### Finding the pressure that gives ZrHfN2 (P4/mmm) a desired Fermi velocity

We want to find the pressure at which ZrHfN2 (P4/mmm) has a Fermi velocity of 10.406 ×10⁵ m/s, to within 0.010 ×10⁵ m/s, using PBEsol calculations in VASP 6.6.1. Calculations are available only at the following settings: 0, 3, 6 and 9 GPa.

Starting at 3 GPa, the result is 10.227 ×10⁵ m/s.

The value is below the target, but a single run does not show the direction, so we try 0 GPa next and obtain 10.131 ×10⁵ m/s.

The last two runs, joined by a straight line, suggest about 8.6 GPa. We therefore try 9 GPa, the nearest available setting, which gives 10.406 ×10⁵ m/s.

The result lies within the tolerance of the target value, so no further runs are needed.

Each run mentioned above appears in the table that follows, listed in the sequence in which it was made.

| pressure (GPa) | mean Fermi velocity (×10⁵ m/s) |
|---|---|
| 3 | 10.227 |
| 0 | 10.131 |
| 9 | 10.406 |